## Finding the biaxial strain in the plane normal to [001] at which SnBi2Te4 (R-3m) reaches a given width of the top valence band

In this exercise we look for the biaxial strain in the plane normal to [001] at which SnBi2Te4 (R-3m) has a width of the top valence band of 1.26 eV, within 0.01 eV. The calculations are done with PBE+D3(BJ) in the unnamed code. The setting cannot be varied freely here, because results can be obtained at -2.71, -1.33, -1.18, 0, +0.36 and +0.78 % and at no other values.

A first calculation at -2.71 % yields 1.42 eV. With the first setting taken from one end of the range, the value it gives is too high, and so the search can only continue in one direction. Moving on to 0 %, we obtain 1.15 eV. Drawing a straight line through the last two results, we expect the target near -1.10 %. We therefore run at -1.18 %, the closest setting available, and obtain 1.26 eV. This is within the tolerance of the target, so the search ends here.